# A wanted minimum direct gap for Ba2Hf2SO5 (Pmmm): finding the right pressure

A value of the pressure is looked for at which the minimum direct gap of Ba2Hf2SO5 (Pmmm) lies within 0.010 eV of 2.130 eV. The calculations are done in SIESTA 5.4.2 with PBEsol. Before these calculations, the crystal structures had been relaxed with PBE. The choice of settings is limited, since a run can be set up only at 0, 3, 6, 9 and 12 GPa.

First, the calculation is run at 0 GPa, giving 2.251 eV.
The first run was made at an end of the range, and the value obtained was too high. Only the settings on one side therefore remain, so 3 GPa is tried next. It gives 2.202 eV.
By a linear estimate through the last two points, about 7.4 GPa would be needed. The run is therefore made at 6 GPa, the nearest available setting, and gives 2.151 eV.
Moving in the same direction as before, the next run is made at 12 GPa. This is done because the last step went the right way but not far enough. It gives 2.042 eV.
Since the target falls between the values found at 6 GPa and 12 GPa, a setting between them is chosen next: 9 GPa. This gives 2.097 eV.
For the target of 2.130 eV, the two neighbouring settings 6 GPa and 9 GPa bracket the value, but each misses it by more than the tolerance. The closest result is therefore taken: 2.151 eV, obtained with 6 GPa. A linear estimate places the target at about 7.2 GPa.